### Adjusting biaxial strain in the (110) plane in La2CuO4 (I4/mmm) until the density matches the target

Using PET-MAD-S 1.6 in UPET 0.3.1, I vary the biaxial strain in the (110) plane until the density of La2CuO4 (I4/mmm) is 7.03 g/cm³ to within 0.01 g/cm³. I can only run the calculations at 0, +1.2, +2.4 and +3.6 %.

First setting tried: 0 %. Result: 7.21 g/cm³. So far the result is too high. I know that stretching a crystal usually lowers its density, so the next setting to try was +1.2 %. It gave 7.12 g/cm³. By a straight line through the last two results, the target lies at about +2.4 %. I ran the nearest setting, +2.4 %, and got 7.03 g/cm³. This is within tolerance, so the search ends after three runs.